The task is to find, among 12 films that contain indium, a crystal whose ionisation energy is 4.77 eV, to within 0.04 eV. Each candidate is calculated in turn with PBEsol+D3 in GPAW. These calculations start from structures that had been relaxed with PBEsol, not with the method used for the values themselves.

The table below lists the band gap of each candidate, taken from earlier calculations.

| candidate | crystal structure | film | band gap (eV) |
|---|---|---|---|
| AlGaInN3(100) | P2_1 | 9.8 Å | 1.38 |
| In2SbAs(110) | – | 9 Å, As at the surface | 0.64 |
| In3SbAsP(010) | Cm | 8.7 Å | 0.97 |
| In2SeS(100) | Pmn2_1 | 6.0 Å | 0.66 |
| AlGaInAs3(100) | Imm2 | 4.1 Å | 1.44 |
| AlInO3(10-10) | P6_3/mmc | 11.3 Å | 1.30 |
| AlGa2In3As3P3(010) | Cm | 12.2 Å | 0.99 |
| InSb(10-10) | wurtzite | 15.9 Å | 0.39 |
| GaInO3(100) | C2/m | 19.1 Å | 1.61 |
| In2BAs3(11-20) | P3m1 | 4.0 Å | 1.43 |
| Al2InAsP2(11-20) | P3m1 | 10.0 Å | 0.92 |
| Ga2InP3(11-20) | P3m1 | 7.9 Å | 1.22 |

The choice is guided by earlier results for films that contain indium. In these, a larger band gap mostly comes with a higher ionisation energy.

We begin with GaInO3(100). Its ionisation energy comes out as 6.78 eV. Too high. InSb(10-10), with a smaller band gap of 0.39 eV, comes next. It yields 4.53 eV. A linear estimate from the two most recent results suggests a band gap of roughly 0.52 eV. The closest candidate left is In2SbAs(110), at 0.64 eV, which yields 4.74 eV. This crystal therefore meets the target, and the search stops after three runs.